**Ga2SeS (single layer): reaching a target minimum direct gap by varying the biaxial strain in its plane**

We want to find the biaxial strain in its plane at which the minimum direct gap of Ga2SeS (single layer) reaches 2.252 eV, within 0.020 eV. To answer this, we run PBE calculations in VASP 6.6.1. For this question, results are available only for -1, -0.5, 0, +0.5 and +1 %.

We start with 0 % and obtain 2.133 eV. We are too low so far, but one point alone does not show the direction. A run at −1 % gives 2.292 eV. The results at −1 % and 0 % bracket the target. A run at −0.5 %, in between, gives 2.242 eV. This value is close enough to the target, so the search is finished. An interpolation between the runs places 2.252 eV exactly at about −0.600 %.